## A target effective electron mass among crystals of four elements

Calculations with PBEsol in VASP 6.6.1 are run on 9 crystals of four elements in turn. The aim is an effective electron mass of 0.076 mₑ. The tolerance is 0.010 mₑ.

The table below gives the known band gap of each candidate. The values are taken from earlier calculations.

```
candidate,structure,band gap (eV)
MgZnAs2O7,C2,2.401
Al3GaBiSb3,Pmm2,0.394
Ba3Y2O5F2,I4/mmm,3.756
MgZn5Al4N8,C2,1.361
KHf2SbO6,I-42m,1.850
CaHfAl2O6,I-42m,3.092
SiGeSnN4,P2_1/m,1.764
Zn2Cd2TeSe3,Pm,0.683
HfSi3Ge2N8,Cm,1.511
```

For crystals of four elements, earlier results show a trend. Where the band gap is larger, the effective electron mass is mostly larger. The choice of candidates follows this trend.

1. The search starts with SiGeSnN4. The result is 0.280 mₑ.
2. The result lies above the target. The search moves to a smaller band gap. The next candidate is Zn2Cd2TeSe3, with 0.683 eV. It yields 0.072 mₑ.

The target of 0.076 mₑ is met by this crystal. The search stops after two runs.